Which of 10 crystals of space group R-3c has a maximum zone-centre phonon frequency without LO shift of 1424.84 cm⁻¹, within 30.00 cm⁻¹? Candidates are calculated one after another with PBEsol, run in VASP 6.6.1. Known mean nearest-neighbour distance of the candidates, from previous calculations:

```
candidate  mean nearest-neighbour distance (Å)
In2S3                                   2.5578
Al2S3                                   2.3708
SrHfO3                                  2.1572
LuBO3                                   1.5533
Ga2S3                                   2.3830
SrCO3                                   1.5380
LuAsO3                                  2.0089
AlInO3                                  1.9435
CdSeO3                                  1.9198
ScGaO3                                  1.8654
```

Among crystals of space group R-3c, a larger mean nearest-neighbour distance has mostly gone with a lower maximum zone-centre phonon frequency without LO shift in earlier results. The choice is guided by this.

ScGaO3 is calculated first. Its maximum zone-centre phonon frequency without LO shift comes out as 650.14 cm⁻¹. To bring the result up, SrCO3 is calculated next, with a smaller mean nearest-neighbour distance of 1.5380 Å. It gives 1425.73 cm⁻¹. The target of 1424.84 cm⁻¹ is met by this crystal. The search is complete after two runs.